Starting from 13 crystals of space group P2_1/c, candidates were calculated one by one with PBEsol in Quantum ESPRESSO 7.5 to find one with a formation energy of -1.5977 eV/atom, within 0.0800 eV/atom.

Before the search, the volume per atom of each candidate was already known from earlier calculations:

| candidate | volume per atom (Å³) |
|---|---|
| NaAuCl4 | 25.32 |
| NaBO2 | 13.21 |
| ZrHfS4 | 21.67 |
| SiGeO4 | 8.57 |
| Sr2TaBiO6 | 14.65 |
| TiNbO4 | 11.07 |
| CuBO2 | 11.08 |
| ZrS2 | 19.85 |
| ZnGeN2 | 11.93 |
| TaNbO4 | 11.66 |
| TiO2 | 9.55 |
| WO3 | 13.48 |
| LiScI2N2 | 27.04 |

For crystals of space group P2_1/c, earlier results indicated that the formation energy is mostly higher where the volume per atom is larger. This was used to pick candidates. The first candidate was TiNbO4, with a formation energy of -2.8808 eV/atom. The result was below the target, and the next candidate was chosen with a larger volume per atom. This was ZrS2 (19.85 Å³), which gave -1.5847 eV/atom. The value was within the tolerance, so this crystal was taken as the result of the search.